### Which biaxial strain in the (001) plane gives TaNbO5 (Pm) the wanted density

The aim is the biaxial strain in the (001) plane at which the density of TaNbO5 (Pm) comes to 6.03 g/cm³, within 0.01 g/cm³. The runs use PBEsol in VASP 6.6.1. No setting other than -1.5, -0.75, 0, +0.75 and +1.5 % can be run.

At 0 %, the first run yields 6.09 g/cm³. It is known that stretching a crystal usually lowers its density. The value so far is too high, so the search continues with +1.5 %, which yields 5.97 g/cm³. Drawing a straight line through the last two points puts the target near +0.75 %. At +0.75 %, the nearest available setting, the value is 6.03 g/cm³. This is within the tolerance, so the search ends.